Target: a volume per atom of 7.070 Å³ for LiH (rock salt), within 0.100 Å³. Setting: pressure. Method: PBEsol in Quantum ESPRESSO. The available settings are limited to 0, 5, 10 and 20 GPa.

At 10 GPa, the first result is 6.487 Å³. The current value is too low. It is known that pressure lowers the volume per atom, so 5 GPa is the sensible next setting. It gives 7.049 Å³. This result is within tolerance, and the search is done.